Here the task is to pick, out of 9 crystals that contain gallium, one whose effective electron mass is 0.6 mₑ, within 0.1 mₑ. Each candidate is run separately with r2SCAN+rVV10 in the unnamed code.

Here is the minimum direct gap for each candidate, taken from earlier calculations:

| candidate | minimum direct gap (eV) |
|---|---|
| AlGa2SbAs2 (Pm) | 0.657 |
| Li12Ga4SO11 (Amm2) | 2.289 |
| Sc4GaN5 (C2/m) | 1.639 |
| Mg3AlGaO6 (R3m) | 3.804 |
| AlGa2N3 (Fmm2) | 2.242 |
| GaB2N3 (Fmm2) | 4.096 |
| YSc4GaN6 (Cmmm) | 0.742 |
| Ga2Ge2O5 (P-3m1) | 1.100 |
| Ga3SbAsP (Imm2) | 0.710 |

The choice is guided by a trend seen in earlier results for crystals that contain gallium: a larger minimum direct gap mostly goes with a larger effective electron mass.

First up is Ga3SbAsP, which gives 0.1 mₑ. With the last result too low, Mg3AlGaO6 follows (minimum direct gap 3.804 eV, which is larger), and it gives 0.4 mₑ. Since the result is below the target, I picked GaB2N3, with a larger minimum direct gap of 4.096 eV, and got 0.6 mₑ. With that, the search is over, since this crystal meets the target within tolerance.